The task is to pick out, from 12 crystals of three elements, a crystal whose effective hole mass is 0.4 mₑ within 0.1 mₑ. Candidates are run one after another with LDA in Quantum ESPRESSO 7.5. These calculations use geometries relaxed earlier with rev-vdW-DF2.

The candidates and their band gaps, known from earlier runs:

\begin{tabular}{lrr}
\hline
candidate & structure & band gap (eV) \\
\hline
GeSnO2 & Pmc2\_1 & 0.67 \\
CaPbCl4 & P4/nmm & 2.95 \\
MgPbI4 & R-3m & 1.37 \\
B2PN & P-6m2 & 0.38 \\
MgSnS2 & P4mm & 0.59 \\
Ga2PBr & P-6m2 & 0.79 \\
WMoSe4 & P-3m1 & 0.81 \\
GePbO2 & P4/nmm & 1.20 \\
HfCdCl6 & R-3m & 3.59 \\
PtAsF & P3m1 & 0.40 \\
Y2Ge2Te5 & P-3m1 & 0.84 \\
PtBrCl & Cc & 0.59 \\
\hline
\end{tabular}

Earlier results for crystals of three elements show that those with a larger band gap mostly have a larger effective hole mass. Used this to choose the next candidate.

For PtBrCl, taken first, the calculated effective hole mass is 1.7 mₑ.

The value is too high, so the next pick has a smaller band gap. B2PN, with 0.38 eV, gives 0.1 mₑ.

Linear estimate from the last two results: target near a band gap of 0.42 eV. Closest remaining candidate is PtAsF (0.40 eV). Result: 0.4 mₑ.

Match found: this is the crystal that was looked for. Search closed.